Finding the biaxial strain in the (010) plane that gives MgSiN2 (Pna2_1) the minimum direct gap we want

We want to find the biaxial strain in the (010) plane at which MgSiN2 (Pna2_1) has a minimum direct gap of 5.31 eV, give or take 0.02 eV. To get there, we run r2SCAN in the unnamed code. We can only run it at -1, 0, +1 and +2 %, so those are the settings to pick from.

Starting at 0 %, we get 5.20 eV. That's too low, and from one run we can't tell which way to go, so we try +2 %. It gives 4.90 eV. From a straight line through the last two runs, the target should be around -0.7 %. We run at -1 %, the nearest available setting, and get 5.32 eV. This is close enough to 5.31 eV, within the tolerance, so the search is done after three runs.